**Selection by ionisation energy from films with (100) faces**

This section searches 10 films with (100) faces for an ionisation energy of 4.1 eV ± 0.1 eV. Calculations use r2SCAN in the unnamed plane-wave code, one candidate at a time. Input structures: relaxed with PBE.

Values of the band gap, known from earlier calculations, are:

```
candidate	crystal structure	film	band gap (eV)
MgCoO2(100)	Pmn2_1	6.6 Å	0.885
SiGe2Pb(100)	Pmn2_1	8.4 Å	0.283
PdSeS(100)	Pca2_1	11.7 Å	0.626
In5AsN4(100)	Imm2	3.7 Å	1.448
TiVO4(100)	I-4m2	3.8 Å	0.312
GaIn4As5(100)	Imm2	8.6 Å	1.141
SrTiO3(100)	I4/mcm	8.3 Å	2.759
VO2(100)	C2/m	5.7 Å	0.398
TiWO5(100)	Pmn2_1	5.7 Å	2.201
BiSbSe3(100)	Pnma	5.8 Å	1.180
```

For films with (100) faces, earlier results indicate that the ionisation energy is mostly higher where the band gap is larger. Candidates are selected accordingly. First calculated: SrTiO3(100), with an ionisation energy of 6.4 eV. Too high. Next candidate with a smaller band gap: MgCoO2(100) (0.885 eV), result 4.1 eV. This is the crystal being searched for, and the search ends.